Among 12 crystals that contain gold, a crystal with a Debye temperature of 258.3 K, to within 4.0 K, was sought. Candidates were calculated one after another with PBE, using SIESTA 5.4.2. For all candidates, the mean atomic mass was available beforehand. The values are listed below.

```
candidate              mean atomic mass (u)
CsAu3O2 (P-3m1)                       126.0
Li3AuBr4 (I4/mmm)                      67.2
La2MgAu2Sn (P3m1)                     135.8
K2AgAuO4 (P-1)                         55.9
ZnAu3 (Cu3Au type)                    164.1
NiCu2AuSn4 (P3m1)                     107.2
ZnAlAu (half-Heusler)                  96.4
CuAu3 (Cu3Au type)                    163.6
MgAu3 (Cu3Au type)                    153.8
MgAu (CsCl type)                      110.6
AlAu3 (Cu3Au type)                    154.5
KAuO2 (P2_1/c)                         67.0
```

In earlier results for crystals that contain gold, crystals whose mean atomic mass was higher mostly had a lower Debye temperature. Candidates were chosen with this in mind.

The first candidate was ZnAlAu, whose Debye temperature came out as 150.3 K.

To raise the result, a candidate with a lower mean atomic mass was selected, namely K2AgAuO4 (55.9 u). It gave 282.4 K.

By a linear estimate from the two latest results, the target corresponds to a mean atomic mass of about 63.3 u. The closest remaining candidate, KAuO2 at 67.0 u, yielded 258.5 K.

This result identified the crystal that had been sought, after three runs.